## Pressure as a control parameter for the effective hole mass of Na3SbS4 (I-43m)

At which pressure does the effective hole mass of Na3SbS4 (I-43m) come to 0.951 mₑ, within 0.005 mₑ? This is determined from r2SCAN calculations carried out in VASP. Only the settings 0, 0.5, 1 and 2 GPa are accessible to the calculations.

The first run, at 0.5 GPa, gives 0.966 mₑ. The first result lies above the target, but the direction in which to proceed cannot be inferred from one run. At 0 GPa, the value is 0.996 mₑ.

As the previous step increased the distance from the target, the next run is made at 1 GPa, on the opposite side, with the result 0.948 mₑ. The target is reached at 1 GPa, where the value is 0.948 mₑ. In total, three runs were required.